The aim is to find the pressure at which NiPdPt2Si4 (Pm) has a lattice parameter c of 5.8125 Å, to within 0.0090 Å. I use PBE in VASP. The settings I can compute are limited to 0, 5, 10, 15 and 20 GPa.

I start at 0 GPa and obtain 5.9557 Å. Result so far: too high. It is known that pressure usually shortens the lattice parameters, which points to 5 GPa. That run gives 5.8990 Å.

That moved toward the target without reaching it. The next run is further on, at 10 GPa, and gives 5.8507 Å. A straight line through the last two runs reaches the target at about 14.0 GPa. The nearest available setting is 15 GPa, which gives 5.8080 Å. The value is close enough to 5.8125 Å, so I end the search after four runs.

All runs from this brief appear below in the order in which they were made.

| pressure (GPa) | c (Å) |
|---|---|
| 0 | 5.9557 |
| 5 | 5.8990 |
| 10 | 5.8507 |
| 15 | 5.8080 |